Exercise: at which strain along [001] under uniaxial stress does the effective electron mass of Nb2O5 (C2/m) reach 0.748 mₑ, within 0.008 mₑ? We answer this with calculations using HSE06 in VASP. Only the following settings can be computed: -1.2, 0, +1.2 and +2.4 %.

The first run is at 0 %. It gives 0.633 mₑ. This is too low. One run does not show which way to go. So a second run is made at -1.2 %. It gives 0.580 mₑ.

By a linear estimate, the target is reached at about +2.6 %. We take +2.4 %, the nearest setting. The run gives 0.744 mₑ. The result lies within the tolerance. We are done after three runs.